To answer at which biaxial strain in the (0001) plane the volume per atom of Li2NbBiO6 (R-3) reaches 11.64 Å³ within 0.02 Å³, runs with PET-OMat-S+D3(BJ) in UPET are carried out. Only the settings 0, +0.8, +1.6 and +2.4 % were available for the runs.

Starting at 0 %, the calculation gives 11.43 Å³. It is known that stretching a crystal usually gives it more volume. With the present value too low, the next run therefore uses +0.8 %, which yields 11.53 Å³. According to a linear estimate from the last two runs, the target lies near +1.68 %. The closest available setting, +1.6 %, gives 11.61 Å³. The last step went the right way but not far enough, so the next run is at +2.4 %, further on. It gives 11.69 Å³. Between the neighbouring settings +1.6 % and +2.4 %, the results bracket the target of 11.64 Å³ without either falling inside the tolerance. The search therefore finds no suitable setting. Closest is +1.6 %, which gives 11.61 Å³, and a straight line between the two results meets the target at about +1.90 %.